Sought: a crystal, out of 11 crystals of three elements, whose Sommerfeld coefficient is within 0.700 mJ/(K²·mol of atoms) of 3.580 mJ/(K²·mol of atoms). Method: PBEsol+DMFT. Program: w2dynamics 1.1.5 on the bands of Quantum ESPRESSO 7.5. One candidate per run. The calculations used structures previously relaxed with r2SCAN. DMFT describes the paramagnet at 600 K. The candidates and their quasiparticle mass enhancement, taken from earlier calculations:

```
candidate  structure  mass enhancement
Ti2AlO5         Cmcm              1.48
Fe2Sn3Pb        Fmm2              4.67
Mo3PbO8         Immm              2.23
Ti2WSi6         C222              1.07
ZrTiO2          P321              1.18
TaNb2Ge6        C222              1.05
YFeCo           Imma              3.13
Al4Ni3Pt        Cmmm              1.13
ZrNbC2          R-3m              1.04
TiNb2Si6        C222              1.07
Co6NiPt         Pmm2              2.38
```

For crystals of three elements, earlier results indicate that the Sommerfeld coefficient is mostly larger when the quasiparticle mass enhancement is larger. This is used to select candidates. The search begins with Ti2WSi6, for which the calculated Sommerfeld coefficient is 0.651 mJ/(K²·mol of atoms). Since the result falls short of the target, the search turns to Ti2AlO5, whose quasiparticle mass enhancement is larger, at 1.48. Its result is 1.161 mJ/(K²·mol of atoms). A straight line through the previous two results gives a quasiparticle mass enhancement of about 3.42 for the target. Next is YFeCo (3.13), the nearest remaining, with 19.025 mJ/(K²·mol of atoms). Too high. Moving to a smaller quasiparticle mass enhancement, Mo3PbO8 (2.23) is calculated next and gives 5.366 mJ/(K²·mol of atoms). Search ended without a match. From the results obtained and the search rule, the wanted crystal should have a quasiparticle mass enhancement between 1.48 and 2.23. No untried candidate falls in this interval. Closest result: Mo3PbO8, with 5.366 mJ/(K²·mol of atoms).